For Ge11Sn5 (Pm), we are looking for the biaxial strain in the (001) plane that gives a volume per atom of 26.20 Å³ within 0.05 Å³. Each run is an r2SCAN calculation in GPAW 26.7.0. We can carry out the calculations at -0.8, 0, +0.8 and +1.6 %, and at no other settings.

Starting from 0 %, we get 26.53 Å³. So far the result is too high. Since stretching a crystal usually gives it more volume, we moved to -0.8 % next, and that gave 26.18 Å³. With that inside the tolerance, we can stop. The search used two runs altogether.